We calculate the band gap of 12 crystals of four elements one by one with HSE06 in VASP 6.6.1 until one reaches 3.53 eV within 0.10 eV. These calculations start from structures that we relax beforehand with r2SCAN. For every candidate, the mean atomic mass is known in advance. The table lists it.

```
candidate	structure	mean atomic mass (u)
BaTi2PbO6	Amm2	53.63
BaSrTi2O6	Cm	41.67
Y3Sc2InAs6	P3m1	76.75
MgAlGaSe4	I-4	62.41
BaMg2AsP	P4mm	58.37
NbCu3Se3S	R3m	69.06
MgZn2SeS2	P3m1	49.69
Cd2SiSnAs4	I-4	83.91
AlGa4In3P8	Pm	56.13
Hg4PbSe2S3	I4mm	126.37
Al2InAsP2	Imm2	50.94
Ba3HfGeO7	I4mm	64.59
```

The choice follows a trend from earlier results for crystals of four elements: where the mean atomic mass is higher, the band gap is mostly smaller.

First we calculate Hg4PbSe2S3 and obtain 0.00 eV.

We are below the target and move to a lower mean atomic mass: NbCu3Se3S, at 69.06 u, yields 2.30 eV.

The last value lies below the target, so the next candidate needs a lower mean atomic mass. We choose Al2InAsP2 (50.94 u), which gives 1.89 eV.

Al2InAsP2 does not follow the rule of thumb: its result moves away from the target. Other factors besides mean atomic mass play a part, and we keep searching. To bring the value up, we take BaSrTi2O6, a crystal with a lower mean atomic mass of 41.67 u. The result is 3.47 eV.

With this result the crystal matches 3.53 eV, and the search stops after four runs.